**A crystal with a given band gap among crystals of space group P3m1**

The aim is to find, among 8 crystals of space group P3m1, one with a band gap of 2.47 eV ± 0.10 eV. Candidates are calculated one by one with PBE0@PBE in GPAW 26.7.0. Before these calculations, all structures had been relaxed with PBEsol. The table below gives the known mean atomic mass for each candidate.

```
candidate  mean atomic mass (u)
KAgB2H8                    14.7
In3AsP2                    80.2
Mg2SeS                     39.9
AlInB2N4                   27.4
ZrSi2GeO8                  29.0
Ga3AsP2                    57.7
Al3AsP2                    36.3
GaAlP2                     39.7
```

For crystals of space group P3m1, a higher mean atomic mass mostly goes with a smaller band gap. The choice of candidate follows this.

We start with Mg2SeS, which gives 4.52 eV. Too high. Next is Ga3AsP2, whose mean atomic mass is higher at 57.7 u. The result is 2.72 eV. This is too high. A crystal with a higher mean atomic mass is next: In3AsP2, with 80.2 u. It gives 1.54 eV. Result: none found. The search rule and the data collected place the mean atomic mass of the wanted crystal between 57.7 u and 80.2 u. Every candidate not yet tried lies outside this range. The closest value was Ga3AsP2's, at 2.72 eV.